**Which strain along [0001] under uniaxial stress gives Si3Sn (R3m) the wanted maximum zone-centre phonon frequency without LO shift**

Question: at which strain along [0001] under uniaxial stress does the maximum zone-centre phonon frequency without LO shift of Si3Sn (R3m) reach 452.28 cm⁻¹, within 2.00 cm⁻¹? Answered by calculations with PBEsol in the unnamed code. The calculations can be done at -3, -1.5, 0, +1.5 and +3 % and at no other settings.

Run 1, at -1.5 %, gives 475.28 cm⁻¹.

Result too high, direction unknown from one point. Run at 0 % gives 464.90 cm⁻¹.

Straight-line estimate: +1.8 %. Next run at the nearest available setting, +1.5 %. Result 452.87 cm⁻¹.

The target was 452.28 cm⁻¹, and this result is within tolerance. Done.